Finding the biaxial strain in the (0001) plane that gives BiTe (P-3m1) a chosen volume per atom

We seek the biaxial strain in the (0001) plane at which BiTe (P-3m1) has a volume per atom of 34.40 Å³, to within 0.05 Å³. The answer comes from PBE+D3(BJ) calculations run in VASP. Runs can be carried out at -1.2, 0, +1.2 and +2.4 %, and at no other setting.

At 0 %, the first calculation gives 33.68 Å³.
So far the value is too low. The relevant fact is that stretching a crystal usually gives it more volume. Accordingly, +1.2 % is tried next. Its result is 34.04 Å³.
Drawing a straight line through the two latest points places the target near +2.4 %. The run is made at +2.4 %, the nearest available setting, and gives 34.37 Å³.
This meets the target of 34.40 Å³ within the tolerance. Three runs were needed in total.